The question here is simple: which biaxial strain in the (001) plane gives InP (zinc blende) a density of 4.88 g/cm³, to within 0.01 g/cm³? We answer it step by step with Vashishta calculations in LAMMPS. Only the following settings are available for the runs: -2, -1, 0, +1 and +2 %.

We begin at 0 %, which gives 4.79 g/cm³. With the value currently too low, we can use the fact that stretching a crystal usually lowers its density. This points us to −2 %, which gives 4.88 g/cm³. This is near enough to 4.88 g/cm³, so we stop after two runs.